## Finding the biaxial strain in the (001) plane at which Co2CuO4 (spinel) attains a target volume per atom

Calculations with VASP at the PBE level were used to find the biaxial strain in the (001) plane for which the volume per atom of Co2CuO4 (spinel) lies within 0.01 Å³ of 9.62 Å³. I could run the calculations only at the following settings: -0.8, 0, +0.8 and +1.6 %.

The first run, at 0 %, gave 9.57 Å³.

It is known that stretching a crystal usually gives it more volume. Because the current value was too low, this pointed to +0.8 % as the next setting, and the run there gave 9.61 Å³. The result meets the target of 9.62 Å³ within the tolerance, which ended the search after two runs.